Searching crystals that contain silicon for a given band gap

Find, among 8 crystals that contain silicon, one with a band gap of 2.237 eV within 0.090 eV. Each candidate is calculated in turn with G0W0@PBE in VASP 6.6.1. The structures had been relaxed beforehand with a different method, rev-vdW-DF2.

Known beforehand is the mean atomic mass of every candidate:

| candidate | mean atomic mass (u) |
|---|---|
| SiSe2 (CdI2 type) | 62.01 |
| SiSe2 (Ibam) | 62.01 |
| SiAs2TeO8 (Pm) | 36.13 |
| GeSiC2 (P-6m2) | 31.18 |
| SiC (zinc blende) | 20.05 |
| GeSiO3 (R-3) | 29.74 |
| SiC (wurtzite) | 20.05 |
| SiSnC2 (P-6m2) | 42.70 |

Earlier results for crystals that contain silicon show that a higher mean atomic mass mostly goes with a smaller band gap. This guides the choice. The first candidate is SiSnC2, with a band gap of 0.828 eV. Since the value is too low, SiC (zinc blende) follows, its mean atomic mass being lower at 20.05 u. It yields 2.224 eV. Its value matches 2.237 eV within the tolerance, so this is the crystal looked for.